Biaxial strain in the (100) plane needed for a chosen volume per atom in Zr2TiGeO8 (Cm)

For Zr2TiGeO8 (Cm), I need the biaxial strain in the (100) plane that brings the volume per atom to 13.48 Å³, within 0.02 Å³. The runs use r2SCAN in VASP 6.6.1. Runs are possible at 0, +1, +2 and +3 % only.

I begin with 0 % and get 13.20 Å³. I need to correct a value that is too low. Given that stretching a crystal usually gives it more volume, the setting to try is +1 %. It yields 13.34 Å³. A linear estimate gives about +2.0 %. I take +2 %, the nearest setting, and get 13.48 Å³. That is within the tolerance, so I stop here.